# NbWMo (P3m1): finding the pressure that gives a target lattice parameter c

This section finds the pressure that gives NbWMo (P3m1) a lattice parameter c of 2.7532 Å, within 0.0010 Å. All runs used PBEsol as implemented in VASP. Only 0, 2, 4 and 6 GPa are available as settings for the runs.

At 0 GPa, the result is 2.7620 Å. It is known that pressure usually shortens the lattice parameters. The result so far was too high, so the next setting was 4 GPa. This gave 2.7499 Å. A straight line through the last two runs reaches the target at about 2.9 GPa. The nearest available setting is 2 GPa, which gives 2.7555 Å. The search ended without a setting that meets the tolerance. The results for the neighbouring settings 2 GPa and 4 GPa bracket the target of 2.7532 Å, yet both miss it. 2 GPa comes closest, at 2.7555 Å. A linear fit between the two points crosses the target at about 2.8 GPa.